Among 12 crystals that contain cadmium, I searched for one with a Debye temperature within 5.0 K of 284.7 K, calculating the candidates one at a time with Stillinger-Weber in LAMMPS. The known mean atomic mass of the candidates is as follows.

| candidate | mean atomic mass (u) |
|---|---|
| ZnCd2HgS4 (Cm) | 77 |
| Cd3Hg2Te4S (Cm) | 128 |
| Cd3Hg3TeSe2S3 (P31m) | 110 |
| Zn5CdTe3Se3 (Cm) | 88 |
| ZnCdHgS3 (Cm) | 79 |
| Zn4CdSeS4 (R3m) | 58 |
| Cd3TeSeS (Cm) | 96 |
| Zn5CdSe4S2 (R3) | 68 |
| ZnCd4Se5 (Cm) | 91 |
| Zn2Cd3HgTe6 (Cm) | 120 |
| Cd4Hg2Se3S3 (P3m1) | 99 |
| Cd6TeSe5 (P3m1) | 100 |

I relied on a trend seen in earlier results for crystals that contain cadmium: where the mean atomic mass is higher, the Debye temperature mostly falls.

The first candidate is ZnCdHgS3, and its Debye temperature comes out as 254.4 K. That is too low, so I turned next to a crystal with a lower mean atomic mass: Zn5CdSe4S2, whose mean atomic mass is 68 u. It gives 307.6 K. The linear estimate from the last two results is a mean atomic mass of about 73 u. Among the remaining crystals, ZnCd2HgS4 with 77 u is nearest, and its result is 282.6 K. I therefore take this crystal as the answer to the search, after three runs in total.